We want a lattice parameter b of 14.617 Å for ZrSi2 (Cmcm), within 0.003 Å. The setting to change is the share of Si replaced by Ge. All runs are PET-OMAD-S calculations in UPET 0.3.1. We can only run the calculation at 0, 5, 12.5 and 25 %. No other settings are available.

At 12.5 %, the first run gives 14.588 Å.

We are below the target. To find the direction, we also run at 5 %. This gives 14.572 Å.

Fit a straight line to the last two points. It predicts the target at about 26.1 %. So we try 25 %, which gives 14.618 Å.

It is within the tolerance. So three runs were enough to reach the target.